# Finding a crystal with a set isotopically pure lattice thermal conductivity at 300 K among crystals that contain germanium

The task is to find which of 11 crystals that contain germanium has an isotopically pure lattice thermal conductivity at 300 K of 11 W/(m K), within 1 W/(m K). The isotopically pure lattice thermal conductivity at 300 K is calculated one candidate at a time with PET-OMat-S+D3(BJ) in UPET 0.3.1.

The table below gives the mean atomic mass of each candidate, which was known in advance.

| candidate | structure | mean atomic mass (u) |
|---|---|---|
| LiGeBSe4 | I-4 | 58.04 |
| GeO2 | rutile | 34.88 |
| CdCu2GeTe4 | I-42m | 102.82 |
| SiGeO4 | Pmn2_1 | 27.45 |
| HfGeO4 | I4_1/a | 52.52 |
| LiGeBS4 | I-4 | 31.23 |
| GeO2 | I4_1/amd | 34.88 |
| LiGeBO4 | I-4 | 22.05 |
| TiGeO4 | I4_1/a | 30.75 |
| MgCu2GeTe4 | I-42m | 91.80 |
| Ca6GeO8 | Fm-3m | 29.41 |

A helpful pattern from earlier work on crystals that contain germanium is that those with a higher mean atomic mass mostly have a lower isotopically pure lattice thermal conductivity at 300 K. We can use that to decide which candidate to try.

1. The search begins with CdCu2GeTe4. Its isotopically pure lattice thermal conductivity at 300 K is 3 W/(m K).
2. The value is too low. Going to a lower mean atomic mass leads to MgCu2GeTe4 at 91.80 u, which gives 4 W/(m K).
3. This is less than the target, which points toward a lower mean atomic mass. HfGeO4, with 52.52 u, gives 11 W/(m K).

This is close enough to the target of 11 W/(m K), so the search ends here, after three runs.